At what strain along a shortest lattice vector under uniaxial stress does SnO (single layer) attain a mean nearest-neighbour distance of 2.2141 Å, to within 0.0009 Å? Calculations with PET-OMAD-S in UPET are used to answer this. Calculations are available only at the following settings: 0, +1, +2 and +4 %.

Starting at 0 %, one obtains 2.2238 Å. The first run used the extreme setting, and the value it gave is too high. Only settings on one side of the range remain, so +2 % is tried next. It gives 2.2144 Å. This value satisfies the tolerance, and the search therefore ends.